Selection of a crystal with a required Debye temperature from crystals of space group Cmcm

This entry records the search for a crystal, among 11 crystals of space group Cmcm, with a Debye temperature of 393 K, within 10 K. The Debye temperature is calculated with PET-OMat-S in UPET, one candidate at a time.

The mean nearest-neighbour distance of each candidate is known from earlier calculations and is listed below.

```
candidate  mean nearest-neighbour distance (Å)
FeAsO4                                   1.758
Na9Pb4                                   3.259
Li2NiAs2                                 2.527
Na2NiAs2                                 2.653
Mo3B                                     2.329
Ni2AuSn                                  2.622
K2NiAs2                                  2.769
Fe2CoNi                                  2.427
LaGa2Co                                  2.623
Li2FeO4                                  1.765
Fe3B                                     2.102
```

Among crystals of space group Cmcm, earlier results indicate that a larger mean nearest-neighbour distance mostly goes with a lower Debye temperature. The choice of candidates follows this trend.

The first candidate is Li2NiAs2, whose Debye temperature comes out as 320 K. This lies below the target. With its smaller mean nearest-neighbour distance of 2.329 Å, Mo3B is calculated next and gives 476 K. A straight line through the last two results puts the target at a mean nearest-neighbour distance of about 2.434 Å. Among the remaining candidates, Fe2CoNi comes nearest, with 2.427 Å, and it gives 400 K. With this result inside the tolerance, the crystal sought has been found after three runs.